At which biaxial strain in the (010) plane does the band gap of H4C9N2O (C2/m) reach 1.70 eV, within 0.01 eV? We answer this with vdW-DF2 calculations in SIESTA. Structure relaxation was done separately, with HSE06+D3, before these runs. The calculations can be set up for the following settings and no others: -2, -1, 0, +1 and +2 %.

We start at +1 % and obtain 1.65 eV. The result falls short of the target. A second run at −1 % is needed to see the trend, and it yields 1.57 eV. From the last two runs, a linear estimate gives roughly +2.3 %. The nearest setting is +2 %, with a result of 1.69 eV. The run at +2 % gives 1.69 eV and meets the target. In total the search needed three runs.

All runs from this section are collected in the following table in the order they were carried out.

| strain (%) | band gap (eV) |
|---|---|
| 1 | 1.65 |
| −1 | 1.57 |
| 2 | 1.69 |